The question here is what strain along [11-20] under uniaxial stress brings the minimum direct gap of SrMgS2 (R-3m) to 2.94 eV, within 0.01 eV. Runs with PBE in GPAW are used to find it. The data set contains runs for -1, 0, +1 and +2 %, and for no other settings.

The search starts at 0 %, where the result is 3.03 eV. That is too high, but one result alone does not tell which way to move. So the next run is at −1 %, which gives 3.06 eV. The last step went the wrong way, so the next run is at +2 %, on the other side. It gives 2.94 eV. The result is within the tolerance, so the search stops here.